Finding the strain along [11-20] under uniaxial stress that gives Zn2SeS (P3m1) a chosen density

We want the density of Zn2SeS (P3m1) to come to 4.83 g/cm³, within 0.01 g/cm³, and ask which strain along [11-20] under uniaxial stress achieves this. The answer comes from PBEsol calculations in VASP 6.6.1. Only the settings -1.5, 0, +1.5 and +3 % are open to calculation, and no values in between can be tried.

We begin at -1.5 % and obtain 4.86 g/cm³.

So far the value is too high. Physics gives a clear hint here: stretching a crystal usually lowers its density. Following that hint, we move to 0 % and obtain 4.83 g/cm³.

That is close enough to the target of 4.83 g/cm³, so we stop.